### Finding the strain along [001] under uniaxial stress that gives CuAg (P4/mmm) a chosen transverse strain

Let us ask at what strain along [001] under uniaxial stress the transverse strain of CuAg (P4/mmm) equals -0.5 %, allowing a tolerance of 0.1 %. The answer comes from calculations with PBEsol, made in SIESTA. For this question the available settings are -3, -1.5, +1.5 and +3 %, and the answer must be drawn from among them.

The first run, at -1.5 %, gives 0.7 %. The value so far is too high. Since a crystal that is stretched in one direction usually shrinks across it, the next setting lies on the side that corrects this, and it is +1.5 %. It gives -0.6 %. This lies within the tolerance of the target, so the search ends after two runs.